At which share of Zn replaced by Cd does the mean nearest-neighbour distance of ZnO (wurtzite) come to 2.018 Å, within 0.006 Å? This is determined here with B1WC calculations carried out in VASP. Only the settings 0, 33.3, 50, 83.3 and 100 % are available for the runs.

The initial run is made at 33.3 % and gives 1.999 Å. Because the result is too low and a single run cannot reveal the direction to take, a further calculation follows at 0 %. It gives 1.964 Å. By a linear estimate from the two most recent runs, the target lies at about 51 %. The calculation at the nearest available setting, 50 %, gives 2.015 Å. This is within the tolerance, and the search ends here after three runs.